We calculate the transverse speed of sound of 12 crystals of space group Cmmm one by one with PET-OMAD-S in UPET 0.3.1 until one lands within 0.090 km/s of 2.371 km/s.

The table below lists the volume per atom of each candidate from earlier calculations.

```
candidate,volume per atom (Å³)
LaYRu4Si4,16.765
Zr4C3O,12.465
TaSbO5,18.566
AlW,15.056
Mg2Cd2SeS3,19.366
TaW3,16.120
TaNbW12,15.935
Li5Mg3,19.890
Ta5Mo,17.215
TiSi3O8,8.468
Al4RuOs,13.726
TaVAl6,15.059
```

Earlier results for crystals of space group Cmmm show that a larger volume per atom mostly goes with a lower transverse speed of sound. This guides the choice of the next candidate. First, Zr4C3O yields 4.410 km/s. The result exceeds the target. We move to a larger volume per atom and take Ta5Mo (17.215 Å³), which yields 1.645 km/s. The linear estimate from the last two results points to a volume per atom near 15.968 Å³. We take TaNbW12 (15.935 Å³), the nearest of those left, and get 2.402 km/s. This crystal satisfies the target of 2.371 km/s within the tolerance, and the search closes after three runs.